This memo sets out a search among 9 crystals of the NiAs type for a linear thermal expansion coefficient at 300 K of 12.44 ×10⁻⁶/K within 0.30 ×10⁻⁶/K, calculating one candidate at a time with PET-OMAD-S in UPET. Earlier calculations give the following values of shear modulus for the candidates.

| candidate | shear modulus (GPa) |
|---|---|
| PdTe | 24 |
| NiTe | 36 |
| NiS | 20 |
| TiAs | 55 |
| MoP | 125 |
| NiAs | 43 |
| CdS | 16 |
| PdSb | 29 |
| PtPb | 22 |

Among crystals of the NiAs type, a higher shear modulus has generally gone with a smaller linear thermal expansion coefficient at 300 K in earlier results, and the search is steered accordingly. The first candidate is NiS, with a linear thermal expansion coefficient at 300 K of 20.78 ×10⁻⁶/K. Being too high, this points towards a higher shear modulus. The candidate TiAs, with a shear modulus of 55 GPa, gives 12.39 ×10⁻⁶/K. That matches the target of 12.44 ×10⁻⁶/K, so this is the crystal being looked for.